Among 12 crystals of space group P-3m1 that contain tellurium, we are looking for a lattice parameter a of 4.2110 Å, within 0.0200 Å, calculating one candidate after another with PBE in SIESTA.

The table gives the known mean atomic mass of each candidate.

| candidate | mean atomic mass (u) |
|---|---|
| CdSn2Te3 | 122.1 |
| Mg6Te5Se | 71.9 |
| Cd2TeSe | 107.8 |
| Hg6Te5Se | 160.0 |
| Y2NbTe2S | 93.0 |
| Ba2GeTe3 | 121.7 |
| CdPb2Te3 | 151.6 |
| Y2AsTe2S | 90.0 |
| Y2PTe2S | 82.7 |
| Y2SbTe2S | 97.8 |
| Mn3CdTe4 | 98.5 |
| CdGe2Te3 | 106.7 |

Previous calculations on crystals of space group P-3m1 that contain tellurium show a pattern: where the mean atomic mass is higher, the lattice parameter a is mostly larger as well. This steers our choice.

The first candidate is Y2SbTe2S, and it gives 3.9956 Å. The result is below the target, so the next pick has a higher mean atomic mass. That is Ba2GeTe3, with 121.7 u, and it gives 4.7508 Å. Going by a linear estimate from the last two results, the target lies at a mean atomic mass of about 104.6 u. The best match left is CdGe2Te3 at 106.7 u, giving 4.3352 Å. From the last two points, a straight line suggests a mean atomic mass of about 102.2 u. We picked Mn3CdTe4, the closest remaining candidate at 98.5 u, and got 4.2024 Å. With 4.2024 Å, Mn3CdTe4 meets the target, and the search ends after four runs.